Which pressure gives Ge (diamond) a volume per atom of 22.551 Å³, to within 0.030 Å³? This is determined by calculations with PBEsol in VASP. Runs are possible at 0, 0.5, 1 and 2 GPa only.

Starting at 0 GPa gives 22.818 Å³.

Pressure lowers the volume per atom. With the value too high, 0.5 GPa is the next setting, and it yields 22.649 Å³.

A linear estimate from the last two runs puts the target near 0.79 GPa. The next run is at 1 GPa, the closest setting available, and gives 22.486 Å³.

Between the neighbouring settings 0.5 GPa and 1 GPa the result passes through 22.551 Å³, yet neither is within tolerance. The nearer of the two is 1 GPa, giving 22.486 Å³. The linear estimate for the target is about 0.80 GPa.